AgCNO (P2_1/m): finding the right pressure for a target lattice parameter b

This search looks for the pressure that brings the lattice parameter b of AgCNO (P2_1/m) to 5.94 Å (tolerance 0.02 Å). Calculations use SevenNet-l3i5+D3(BJ) in SevenNet. The available settings are limited to 0, 1.5, 3 and 4.5 GPa, and the answer must be sought among these.

Run 1 at 0 GPa gives 6.12 Å. With the value too high and knowing that pressure usually shortens the lattice parameters, we step over to 3 GPa. That run gives 5.85 Å. The linear estimate says about 2.0 GPa. We ran the nearest available setting, 1.5 GPa, and got 5.94 Å. That matches 5.94 Å within the tolerance. Search finished.

The table below collects the runs above, oldest first.

| pressure (GPa) | b (Å) |
|---|---|
| 0 | 6.12 |
| 3 | 5.85 |
| 1.5 | 5.94 |